**Dependence of the minimum direct gap of AlN (wurtzite) on biaxial strain in the (0001) plane**

The aim is the biaxial strain in the (0001) plane giving AlN (wurtzite) a minimum direct gap of 5.992 eV, within 0.020 eV, found by G0W0@PBE calculations in ABINIT. Before these calculations, the structures were relaxed with PBEsol. The runs are restricted to -2.25, -1.5, -0.75 and 0 %.

The first run, at 0 %, gives 5.651 eV.

Since the result at the extreme setting was already too low, the search continues on the one remaining side with -1.5 %, which gives 5.996 eV.

This is within the tolerance of the target, and the search ends.

The exact target of 5.992 eV corresponds, by interpolation, to about -1.483 %.